Screening crystals that contain indium by effective hole mass

The question is which of 14 crystals that contain indium has an effective hole mass of 2.933 mₑ, within 0.060 mₑ. The effective hole mass is calculated with TPSS in VASP, one candidate at a time. Geometries were taken from an r2SCAN relaxation done beforehand.

Each candidate has a known band gap from previous calculations. The table shows these values.

| candidate | band gap (eV) |
|---|---|
| InBO3 (R-3c) | 3.035 |
| YSc4AlIn2N8 (C2/m) | 1.188 |
| YAl4InN6 (Cm) | 2.321 |
| Al5InSb5As (Pm) | 0.853 |
| Ga5InAs5P (Cm) | 0.554 |
| Al5InP4N2 (Pm) | 0.600 |
| Al3InO6 (Cm) | 3.366 |
| Al5InAs6 (Pm) | 1.352 |
| Sc2AlInN4 (Cmmm) | 0.974 |
| Al3Ga2InAs5P (Cm) | 1.202 |
| ScInN2 (P2/m) | 1.584 |
| Al2Ga3InAs5P (Cm) | 0.830 |
| AlGa4InAs5P (Cm) | 0.700 |
| Al5InSbAs5 (Pm) | 1.025 |

For crystals that contain indium, earlier data link band gap and effective hole mass. A larger band gap mostly comes with a larger effective hole mass. The search follows this link.

The first candidate is Al5InSb5As. Its effective hole mass comes out as 0.170 mₑ. The last result is too low. A larger band gap should help, so Al3InO6 (3.366 eV) is calculated. It gives 2.946 mₑ. The result is within the tolerance of the target. This crystal is the answer, found after two runs.